A search among crystals that contain bismuth for a given volume per atom

A volume per atom of 30.562 Å³, within 0.600 Å³, is sought among 11 crystals that contain bismuth, calculating the candidates one by one with MACE-MPA-0 in MACE. Each candidate's mean atomic mass, known beforehand, is given below.

```
candidate           mean atomic mass (u)
Al2Ni6BiSb (Pmm2)                  73.69
BiSb3Te4Se2 (Imm2)                124.26
InNi4Bi (P-6m2)                    93.10
Y4BiAsO4 (C2/m)                    70.35
Al2Ga5BiO12 (R3)                   40.18
Li12Bi4SO11 (Amm2)                 40.26
CdBiS2I (C2/m)                    102.48
Ga3BiAsP (Imm2)                    87.34
In2Ag3BiO6 (C2/m)                  71.52
Au2SnBi (P-6m2)                   180.41
CoNiSi2Bi2 (R3m)                   98.63
```

Since earlier results for crystals that contain bismuth mostly pair a higher mean atomic mass with a larger volume per atom, the search is steered accordingly. The calculation for Y4BiAsO4, taken first, yields 19.543 Å³. The result is too low, which points to a higher mean atomic mass. The next candidate is therefore CdBiS2I, with a mean atomic mass of 102.48 u, and it gives 28.406 Å³. Since the result is too low, BiSb3Te4Se2 is taken next, with its higher mean atomic mass of 124.26 u. It gives 30.864 Å³. This crystal is therefore the one sought, found after three runs.